Calculations with PBE in VASP are used to find the share of In replaced by Ga that brings the lattice parameter a of AlIn3O6 (R3) to 5.38 Å within 0.02 Å. Calculations are available only at the following settings: 0, 33.3, 66.7 and 100 %.

A first calculation at 66.7 % yields 5.13 Å. Since the result falls short of the target and the direction is not yet known, a further run is made at 100 %, giving 5.00 Å. A straight line through the last two runs reaches the target at about 3 %. The nearest available setting is 0 %, which gives 5.39 Å. This is within the tolerance of the target, and the search ends.